# Electron affinity of films with (10-10) faces: search for a target value

Among 8 films with (10-10) faces, one with an electron affinity of 3.69 eV, within 0.10 eV, was sought. Each candidate was calculated in turn with RPBE in SIESTA. Relaxation of the structures had been done with PBEsol, ahead of the calculations listed here. For each candidate the band gap was known from earlier calculations, as listed in the following table.

| candidate | crystal structure | film | band gap (eV) |
|---|---|---|---|
| Ga3As2P(10-10) | P6_3mc | 10.2 Å | 1.149 |
| BN(10-10) | wurtzite | 6.6 Å | 4.579 |
| Ge(10-10) | R-3 | 6.4 Å, H-capped | 1.062 |
| SiC(10-10) | P6_3mc | 8.0 Å, H-capped | 2.847 |
| MgS(10-10) | P6_3mc | 10.4 Å | 2.664 |
| AlGa3In2As6(10-10) | P31m | 18.4 Å | 0.968 |
| Sr4Se3S(10-10) | R-3m | 6.3 Å | 1.385 |
| K2GeF6(10-10) | P-3m1 | 14.6 Å | 6.173 |

Earlier results for films with (10-10) faces showed that those with a larger band gap mostly had a smaller electron affinity. This guided the choice of candidates. The first candidate was Ga3As2P(10-10), with an electron affinity of 3.57 eV. Being too low, the result pointed to a smaller band gap. AlGa3In2As6(10-10) (0.968 eV) was calculated next and gave 3.69 eV. Its result matched 3.69 eV within the tolerance, which made it the crystal looked for.